Selection of a crystal with a target formation energy from crystals that contain strontium

The aim is to identify which of 14 crystals that contain strontium has a formation energy of −1.47 eV/atom within 0.10 eV/atom. Candidates are calculated one after another with PBEsol in VASP 6.6.1.

The mean nearest-neighbour distance of each candidate, known from earlier calculations, is listed below.

```
candidate    structure  mean nearest-neighbour distance (Å)
SrRhSnO4          I4mm                                 2.07
Sr3Mn2O8          R-3m                                 1.87
SrMoSnO6          P312                                 2.01
SrCdAsCl          Pmm2                                 2.87
BaSrZrRuO6        Pmmm                                 2.17
SrMnCoAs2        I-4m2                                 2.50
SrCaHfNbO6       F-43m                                 2.17
SrSnSe3       P6_3/mmc                                 2.86
SrGaSn        P6_3/mmc                                 2.92
SrLi4Se2Cl2     P4/mmm                                 2.57
SrEuTi2O6        Fm-3m                                 2.10
Sr2LuFeO6        Fm-3m                                 2.06
SrMnPb2         P4/nmm                                 3.02
Ba2SrSn3O9        Cmmm                                 2.22
```

For crystals that contain strontium, it is known from earlier results that a larger mean nearest-neighbour distance is mostly accompanied by a higher formation energy. This trend is used to select the next candidate. A first calculation is made for SrGaSn, yielding −0.59 eV/atom. This result is above the target, so a crystal with a smaller mean nearest-neighbour distance is taken next: SrLi4Se2Cl2, whose mean nearest-neighbour distance is 2.57 Å. It gives −1.53 eV/atom. This crystal is therefore accepted as the one looked for, and the search is concluded.